The target is a minimum direct gap of 0.83 eV for GeSnO4 (Pmn2_1), within 0.02 eV. The corresponding biaxial strain in the (010) plane is located by a sequence of PBE calculations in GPAW. Only the settings -1, 0, +1 and +2 % are accessible to the calculations.

Starting at 0 %, the calculation returns 0.68 eV. This is too low, and a single run does not show in which direction to move. A second run is therefore made at +2 %, giving 0.48 eV. A straight line through the last two runs reaches the target at about −1.5 %. The nearest available setting, −1 %, gives 0.82 eV. Since this is within the tolerance, the search terminates here, having required three runs.